## A search among crystals of the CsCl type for a prescribed density

Objective: one of 11 crystals of the CsCl type with a density of 12.13 g/cm³, to within 0.30 g/cm³. Method: RPBE in GPAW, one candidate per run.

Prior values of mean atomic mass for every candidate are given in the table below.

| candidate | mean atomic mass (u) |
|---|---|
| ZrRu | 96 |
| MnAu | 126 |
| BeNi | 34 |
| AlNi | 43 |
| TiRu | 74 |
| HfRu | 140 |
| AlCo | 43 |
| TaRu | 141 |
| RuMo | 99 |
| FeCo | 57 |
| AgRe | 147 |

Earlier results for crystals of the CsCl type show that a higher mean atomic mass mostly accompanies a higher density. This trend guides the choice of candidates.

For RuMo, the first candidate, the calculated density is 10.73 g/cm³. The value falls short of the target. HfRu, whose mean atomic mass is higher at 140 u, is calculated next. It gives 13.31 g/cm³. Linear estimate: mean atomic mass of about 121 u. Among the remaining candidates, MnAu (126 u) is nearest and yields 12.26 g/cm³. This is the crystal that was sought, and the search ends.